The aim here is to find the biaxial strain in the (0001) plane at which ScZn2Al3O8 (R-3m) has a density of 4.342 g/cm³, give or take 0.009 g/cm³, using calculations with CHGNet 0.3.0 in the chgnet package. The calculations can only be run at a fixed set of settings, however: -0.8, 0, +0.8 and +1.6 %.

The first run, at 0 %, gives 4.407 g/cm³. So far the value is too high. Since stretching a crystal usually lowers its density, the next setting to try is +1.6 %, which gives 4.317 g/cm³. On a straight line through the last two points, the target falls at about +1.16 %. The closest setting we can use is +0.8 %, and it yields 4.363 g/cm³. The target of 4.342 g/cm³ falls in the gap between two neighbouring settings, +0.8 % and +1.6 %, and neither result is within the tolerance. The search therefore stops with +0.8 % as the closest, at 4.363 g/cm³. Drawing a straight line between the two results suggests the target would be met at about +1.17 %.